## AgCl (rock salt): setting the band gap with the thickness of a film with (001) faces

Using PBEsol in VASP, we look for the thickness of a film with (001) faces that brings the band gap of AgCl (rock salt) to 1.27 eV, with a tolerance of 0.02 eV. The available settings are limited to 5.4, 10.9, 16.3 and 21.8 Å.

The first calculation is done at 16.3 Å. It comes out at 0.84 eV. Too low so far. To see which way the value moves, we make a second run at 10.9 Å, which gives 0.95 eV. That moved toward the target without reaching it. The next run is further on, at 5.4 Å, and gives 1.26 eV. This is close enough to the target, and no further runs are needed.